**Finding the pressure that gives Sn6O (P-31m) the wanted lattice parameter a**

The question here is what pressure brings the lattice parameter a of Sn6O (P-31m) to 5.8778 Å, to within 0.0090 Å. Calculations with SevenNet-0 in SevenNet 0.13.0 answer it. The runs are limited to the following settings: 0, 2, 4 and 8 GPa.

At 2 GPa the result is 5.8236 Å. The value so far is too low. Since pressure usually shortens the lattice parameters, the next run goes to 0 GPa, which gives 5.8770 Å. That is within the tolerance, so the search stops here.